This search looked for a crystal among 11 crystals of space group Imma whose longitudinal speed of sound came to 3.77 km/s within 0.20 km/s, calculating each candidate in turn with SevenNet-l3i5 in SevenNet 0.13.0.

The mean nearest-neighbour distance of each candidate was known from earlier calculations and is listed in the table below.

```
candidate  mean nearest-neighbour distance (Å)
VSbSe4                                    2.57
TiMoN                                     2.08
MnCoIr                                    2.53
TiVC2                                     2.11
BaSrCl2F2                                 2.77
MgAlGaO4                                  1.96
ScAlO3                                    1.93
BaYO3                                     2.35
Sn3PbSeS3                                 2.95
CoRh                                      2.58
LaYHf2O7                                  2.14
```

In earlier results for crystals of space group Imma, those with a larger mean nearest-neighbour distance had mostly shown a lower longitudinal speed of sound. The candidates were selected on this basis.

The first candidate was CoRh, with a longitudinal speed of sound of 5.26 km/s. This was too high, so a crystal with a larger mean nearest-neighbour distance came next: BaSrCl2F2, with 2.77 Å. It gave 3.91 km/s. This crystal met the tolerance, and the search stopped after two runs.